For Ti4CN3 (R-3m), the biaxial strain in the (0001) plane is sought at which the density equals 5.505 g/cm³, within 0.020 g/cm³. Calculations with PET-OMAD-S, carried out in UPET, provide the answer. Calculations can be performed only at the following settings: -4.5, -3, -1.5 and 0 %.

A first calculation at -4.5 % yields 5.730 g/cm³.
The next run uses -1.5 % and gives 5.511 g/cm³. This setting was chosen because the value so far was too high, and stretching a crystal usually lowers its density.
The deviation from the target is within the tolerance, and the search ends here.